# Selecting from point defects in crystals that contain hafnium for a required defect formation energy

This section describes a search over 13 point defects in crystals that contain hafnium. The target is a defect formation energy of 2.36 eV, with a tolerance of 0.30 eV, and each defect formation energy is computed with PET-OMat-S in UPET, one candidate at a time. Earlier calculations provide the outward shift of the neighbours of every candidate, as summarized in the following table.

```
candidate   crystal structure                                                                 defect  mean outward shift of neighbours (Å)
HfTaNbC3                 Imm2                                    Nb-on-Hf antisite, cell of 30 atoms                                -0.009
Hf3TiSe8                    –                             Ti-on-Hf antisite, sheet, cell of 36 atoms                                -0.081
ZrHf2CN2                 Imm2                                      N-on-C antisite, cell of 30 atoms                                 0.018
Hf4Co7Ge6               Im-3m                             Co vacancy (4-fold site), cell of 33 atoms                                -0.053
ZrHfTiN3                 P3m1                                           Zr vacancy, cell of 23 atoms                                 0.059
ZrHfN2                 P4/mmm  Hf vacancy, −0.8% biaxial strain in the (001) plane, cell of 31 atoms                                 0.066
HfCo2             cubic Laves                                    Co-on-Hf antisite, cell of 24 atoms                                -0.054
Hf2Ti3CN4                 R3m              Ti-on-Hf antisite (next to 3 C and 3 N), cell of 40 atoms                                -0.040
HfC                 rock salt                                           Hf vacancy, cell of 31 atoms                                 0.114
ZrHf2MoPb2               Immm                                    Pb-on-Hf antisite, cell of 36 atoms                                 0.083
Cs2HfI6                 Fm-3m                                           Hf vacancy, cell of 35 atoms                                -0.038
Zr2Hf3C2N3                 Cm                             Hf vacancy (site 1 of 3), cell of 29 atoms                                 0.107
HfTi4N5                  C2/m                             Ti vacancy (site 2 of 2), cell of 29 atoms                                 0.086
```

Among point defects in crystals that contain hafnium, a larger outward shift of the neighbours mostly goes with a higher defect formation energy, according to earlier results. This guided which candidate to try next.

1. For the Ti-on-Hf antisite in Hf2Ti3CN4, the first candidate, the calculated defect formation energy is 0.12 eV.
2. Since the value is too low, the next choice is the N-on-C antisite in ZrHf2CN2, with a larger outward shift of the neighbours of 0.018 Å. Its result is -1.45 eV.
3. The result for the N-on-C antisite in ZrHf2CN2 moved away from the target, against the rule of thumb, so the outward shift of the neighbours is not all that counts. We continue the search. Since the value is too low, the next choice is the Hf vacancy in HfC, with a larger outward shift of the neighbours of 0.114 Å. Its result is 8.90 eV.
4. A straight-line estimate through the latest two results gives an outward shift of the neighbours of about 0.053 Å. Of the candidates not yet calculated, the Zr vacancy in ZrHfTiN3 lies nearest, at 0.059 Å, and yields 2.61 eV.

This is the crystal we were looking for, so the search ends here.